Which of 9 crystals that contain aluminium has a density of states near the Fermi level of 0.35 states/eV per atom, within 0.03 states/eV per atom? We calculate the density of states near the Fermi level with PBE+D3(BJ) in the unnamed plane-wave code, one candidate at a time. Earlier calculations give the mean nearest-neighbour distance for every candidate, as shown in the following table.

| candidate | mean nearest-neighbour distance (Å) |
|---|---|
| Ti2AlPd3I2 (I-4m2) | 2.729 |
| AlAuCl4 (R-3m) | 2.577 |
| AlBAs2 (P-3m1) | 2.171 |
| Al4Te3 (R-3m) | 2.846 |
| AlAuBr4 (R-3m) | 2.719 |
| AlP3N4 (Imm2) | 1.705 |
| AlB3SbN3 (Pmm2) | 1.587 |
| AlAuI4 (R-3m) | 2.901 |
| Zr2AlPd3Cl2 (I-4m2) | 2.588 |

Earlier results for crystals that contain aluminium show that those with a larger mean nearest-neighbour distance mostly have a higher density of states near the Fermi level. We use this to guide the choice of the next candidate. A first calculation for AlAuCl4 gives 1.03 states/eV per atom. That is too high. Moving to a smaller mean nearest-neighbour distance, we take AlP3N4, whose mean nearest-neighbour distance is 1.705 Å. Its result is 0.23 states/eV per atom. Too low. The next choice is AlBAs2, with a larger mean nearest-neighbour distance of 2.171 Å, and it yields 0.34 states/eV per atom. The search ends here, as this crystal matches what we were looking for.